A crystal with a chosen substitution energy among phosphorus-doped crystals

The goal here is to find, among 12 phosphorus-doped crystals, one with a substitution energy of 3.3 eV, within 0.1 eV. Candidates were calculated one after another with PBEsol in VASP. Earlier calculations give the following values of change in volume per atom for the candidates.

| candidate | crystal structure | defect | change in volume (%) |
|---|---|---|---|
| ZnSiBiAs | R3m | P-doped, cell of 28 atoms | -0.82 |
| NaNO2 | Imm2 | P-doped, cell of 32 atoms | 3.50 |
| ZrHfCN | R3m | P-doped, cell of 32 atoms | 3.16 |
| Hg4Te3S | P-43m | P-doped, cell of 32 atoms | -2.43 |
| ZrTaC2 | R-3m | P-doped, cell of 28 atoms | 3.04 |
| Cd5Te4S | R3m | P-doped, cell of 30 atoms | -2.37 |
| Si2GeSn | P-4m2 | P-doped, cell of 32 atoms | -0.64 |
| WC | WC type | P-doped, cell of 36 atoms | 2.22 |
| Pb3SeS2 | I4/mmm | P-doped, cell of 30 atoms | -0.70 |
| Si | R-3m | P-doped, −2.4% biaxial strain in the (111) plane, cell of 32 atoms | -0.06 |
| ZnTe | zinc blende | P-doped, cell of 32 atoms | -2.54 |
| Al3CuAs2Se2 | P-4m2 | P-doped, cell of 32 atoms | -0.75 |

Earlier data on phosphorus-doped crystals point the way here. Those with a larger change in volume per atom mostly show a higher substitution energy.

Starting with P-doped Si, the calculated substitution energy is 0.0 eV. The result lies below the target. We therefore moved to a larger change in volume per atom and tried P-doped NaNO2 (3.50 %), which gives 3.8 eV. A linear estimate from the last two results points to a change in volume per atom near 3.03 %. The closest remaining candidate is P-doped ZrTaC2, at 3.04 %, which yields 1.0 eV. A straight-line estimate through the last two results lands at a change in volume per atom of about 3.42 %. Since P-doped ZrHfCN, at 3.16 %, is closest among the rest, it was run next and gave 3.1 eV. The search aimed at 3.3 eV and ends here without a hit. The results so far, together with the rule used to choose candidates, put the change in volume per atom of the wanted crystal between 3.16 % and 3.50 %. No untried candidate lies in that window. Of the crystals computed, P-doped ZrHfCN came closest, with 3.1 eV.